# Tuning the lattice parameter a of SnO2 (rutile) by pressure

The target was a lattice parameter a of 4.69 Å for SnO2 (rutile), with a tolerance of 0.01 Å, and the setting to find was the pressure. All runs used PET-MAD-S 1.6 in UPET. Only the settings 0, 4, 8 and 12 GPa were available for runs, so I could not check anything in between.

The starting point was 0 GPa, and the run there gave 4.76 Å.

The result so far was too high, and pressure usually shortens the lattice parameters. That pointed to 8 GPa as the next setting, which gave 4.69 Å.

That was within the tolerance of the target, so the search stopped there.